**Solution: choosing the strain along [110] under uniaxial stress that gives Ti2Ga2GeSn (P4mm) its wanted uniaxial stress**

Using SevenNet-l3i5 in SevenNet, runs at several settings of strain along [110] under uniaxial stress are made until the uniaxial stress of Ti2Ga2GeSn (P4mm) lies within 0.080 GPa of 0.740 GPa. Results can be obtained for -1, -0.5, +0.5 and +1 %, and for no other settings.

At -0.5 %, the first run gives -0.436 GPa.

Here the value is too low. It is known that more stretching needs more tensile stress, so +1 % is chosen next. The run gives 0.774 GPa.

Since this lies within the tolerance of the target value, no further runs are needed.